It was to be found which of 11 crystals that contain germanium reaches a longitudinal speed of sound of 5.449 km/s, within 0.040 km/s. For this, the candidates were calculated one at a time with PET-MAD-S 1.6, using UPET. Earlier calculations have already provided the mean nearest-neighbour distance of every candidate. These values are listed here:

| candidate | structure | mean nearest-neighbour distance (Å) |
|---|---|---|
| ZrSi3Ge4 | Cm | 2.44 |
| TaSi4Ge4C | R3m | 2.25 |
| Hf2SiGe3N8 | Pm | 1.83 |
| Si4Ge5Sn | I-4m2 | 2.43 |
| Si9Ge | Cm | 2.36 |
| SiGe7 | P-43m | 2.43 |
| GeSn | rock salt | 2.88 |
| Hf3Rh3SiGe2 | P-6 | 2.56 |
| Si2Ge3Sn3 | Cm | 2.51 |
| CuAg3Ge4P4S4 | R3m | 2.26 |
| Pd4Si3Ge | Pm | 2.45 |

For crystals that contain germanium, a larger mean nearest-neighbour distance has been found in earlier results to go mostly with a lower longitudinal speed of sound. The choice was guided by this.

For Pd4Si3Ge, the first candidate, the longitudinal speed of sound came out as 5.245 km/s.

Too low a result was obtained, and the next candidate, Si4Ge5Sn, was picked for its smaller mean nearest-neighbour distance of 2.43 Å. Its result is 5.412 km/s.

With this value the target of 5.449 km/s is reached within the tolerance, and this crystal was taken as the answer after two runs.